Picking a crystal by its effective hole mass from crystals of space group C2/m

Which of these 15 crystals of space group C2/m has an effective hole mass of 1.88 mₑ, within 0.10 mₑ? We calculate the effective hole mass for one candidate at a time, using r2SCAN in GPAW 26.7.0.

Each candidate's band gap is known from earlier calculations, as shown in this table:

\begin{tabular}{lr}
\hline
candidate & band gap (eV) \\
\hline
Mg2Ge3O8 & 4.1 \\
InCu7O4 & 0.5 \\
Li2YScS4 & 2.1 \\
ZrO2 & 4.9 \\
LiAsSe2 & 0.5 \\
HfTiO4 & 3.7 \\
In2Ge2O7 & 2.7 \\
Li2ScAsS4 & 1.8 \\
Si3GeO8 & 4.8 \\
K4AgAuBi2 & 1.3 \\
Y2Ti2O7 & 4.4 \\
TiSi3O8 & 2.2 \\
MoPb2O5 & 3.0 \\
ZrSi3O8 & 3.7 \\
K5Br2Cl3 & 5.3 \\
\hline
\end{tabular}

For crystals of space group C2/m, a larger band gap mostly goes with a larger effective hole mass, as earlier results show. That helps us decide which candidate to try.

Our first candidate, Si3GeO8, gives 1.28 mₑ. The value is below the target. We move to a larger band gap and pick K5Br2Cl3, with 5.3 eV, which gives 1.89 mₑ. That is the crystal we wanted. The search ends here.